The search is for a crystal among 11 crystals of three elements whose minimum direct gap is 0.7 eV, within 0.1 eV. Candidates are calculated one at a time with BEEF-vdW in VASP. The geometries come from an earlier relaxation with HSE06. For all candidates, the mean atomic mass is known beforehand. It is listed below.

| candidate | mean atomic mass (u) |
|---|---|
| VTlF8 (Amm2) | 40.73 |
| Sr3SiO (Pnma) | 61.39 |
| BaMgF4 (Cmc2_1) | 39.60 |
| KZnP (P6_3/mmc) | 45.15 |
| In4AsP3 (R3m) | 78.39 |
| Ba3MoO6 (C2/m) | 60.39 |
| AlCuO2 (P6_3/mmc) | 30.63 |
| Pb2TeSe (C2/m) | 155.24 |
| Ba2HfSe4 (I4/mmm) | 109.86 |
| SrZnO2 (Pnma) | 46.25 |
| Sr5TeSe4 (I4/m) | 88.16 |

The choice of candidates rests on earlier results for crystals of three elements: in these, a higher mean atomic mass usually comes with a smaller minimum direct gap. The calculation for the first candidate, Ba3MoO6, yields 2.5 eV. Since the value is too high, Sr5TeSe4 is chosen next for its higher mean atomic mass of 88.16 u. It yields 2.6 eV. Contrary to the rule of thumb, the result for Sr5TeSe4 moved away from the target. The mean atomic mass does not settle the matter, so further candidates follow. To bring the value down, a crystal with a higher mean atomic mass is needed. Ba2HfSe4, with 109.86 u, gives 0.8 eV. This crystal is therefore the one sought, and the search ends.